Target: an ionisation energy of 5.2 eV, within 0.1 eV, among 15 films with (010) faces. Candidates are calculated sequentially with r2SCAN in VASP 6.6.1. Structural relaxation was carried out separately, using LDA, before the properties were calculated.

The band gap of each candidate is known from earlier calculations and is listed below.

| candidate | crystal structure | film | band gap (eV) |
|---|---|---|---|
| Sc2GeTe3Se(010) | Imm2 | 8.6 Å | 0.33 |
| MgZn2S3(010) | – | 12 Å, S at the surface | 3.29 |
| MgZn2TeS2(010) | – | 12 Å, Te at the surface | 1.70 |
| ZnCd2Hg3Te6(010) | Cm | 13.5 Å | 1.30 |
| TiO2(010) | Pnma | 9.2 Å | 3.54 |
| GaAl3As4(010) | Cm | 6.0 Å | 1.21 |
| CdSb(010) | Pbca | 4.1 Å | 1.15 |
| GaAlAs2(010) | Cm | 6.0 Å | 1.16 |
| GeSnS2(010) | Cm | 7.7 Å | 0.95 |
| V2O5(010) | Pmmn | 11.6 Å | 0.96 |
| Sc2AlIn3N6(010) | C2/m | 9.5 Å | 0.88 |
| Ge2Sb2Se5(010) | Cm | 11.2 Å | 0.61 |
| PdPtSe2S2(010) | P2_1/c | 5.6 Å | 0.31 |
| Sb4Te3S3(010) | C2/m | 4.1 Å | 1.52 |
| BiSeI(010) | Pnma | 8.4 Å | 2.00 |

Earlier results for films with (010) faces show that those with a larger band gap mostly have a higher ionisation energy, and this guides the choice of the next candidate.

1. The first candidate is Ge2Sb2Se5(010), with a calculated ionisation energy of 4.5 eV.
2. The last result is short of the target, so the search moves to ZnCd2Hg3Te6(010), which has a larger band gap (1.30 eV). It returns 5.2 eV.

As this falls within the tolerance, the search ends with this crystal after two runs.